This study addressed the strain along [0001] under uniaxial stress required for a volume per atom of 14.12 Å³ in VInC2 (P3m1), within 0.02 Å³. The volume per atom was calculated with PBE using VASP. Only the settings -2, -1, 0, +1 and +2 % were available for the calculations.

We started at 0 % and obtained 14.04 Å³.

The result was too low, so the next setting was taken on the side indicated by the relation that stretching a crystal usually gives it more volume. +1 % was then calculated, giving 14.12 Å³.

This met the target of 14.12 Å³ within the tolerance, completing the search after two runs.